What we set out to find was the biaxial strain in the (001) plane that brought the in-plane stress of AlRu (CsCl type) to -4.7 GPa within 0.9 GPa, using MACE-MPA-0 calculations in MACE. Only the settings -2.4, -1.2, +1.2 and +2.4 % are admissible for the calculations.

Our first try was at -2.4 %, which came out at -9.9 GPa.
Since more stretching needs more tensile stress, and our value was too low, we went to -1.2 % next. It came out at -5.0 GPa.
That was within the tolerance, so we stopped there.